## The pressure at which V2S5 (Cmmm) reaches a target lattice parameter b

Calculations with MACE-MPA-0 in MACE 0.3.16 were used to find the pressure at which V2S5 (Cmmm) has a lattice parameter b of 14.981 Å, within 0.005 Å. Calculations are available only at 0, 0.5, 1 and 1.5 GPa.

The first run, at 0 GPa, gave 15.012 Å. So far the result is too high. It is known that pressure usually shortens the lattice parameters. The search therefore moves to 1 GPa. There the value is 14.945 Å. From the last two runs, a linear estimate puts the target at about 0.46 GPa. The run at the nearest setting, 0.5 GPa, yielded 14.979 Å. This meets the tolerance. In total, the search required three runs.